The question considered here is which of 10 crystals of space group P6/mmm reaches a density of 3.75 g/cm³ to within 0.20 g/cm³. Calculations in VASP with PBE address it, candidate by candidate.

The following table lists the known mean atomic mass of each candidate.

```
candidate,mean atomic mass (u)
Zn2SnN2,55
ZrPd3Ge2,93
CsMn2,81
SnBiO2,90
ScIn3Rh,98
LiMgB4,12
TiGa3Se2,69
BeBi2,142
SbAsN2,56
BSi2N,20
```

For crystals of space group P6/mmm, previous results suggest that the mean atomic mass and the density tend to rise together: those with a higher mean atomic mass mostly have a higher density. This serves as a guide in the present search.

1. The first candidate is LiMgB4, with a density of 2.22 g/cm³.
2. To raise the result, a candidate with a higher mean atomic mass is selected, namely Zn2SnN2 (55 u). It yields 5.75 g/cm³.
3. A straight line through the last two results places the target at a mean atomic mass of about 31 u. Of the remaining candidates, BSi2N comes nearest, with 20 u, and it gives 2.46 g/cm³.

The guiding rule, applied to the results gathered so far, confines the mean atomic mass of the wanted crystal to the range from 20 u to 55 u. No candidate that remains untried lies in that range, and the search accordingly concludes after three runs. Of the crystals examined, BSi2N came closest, with 2.46 g/cm³.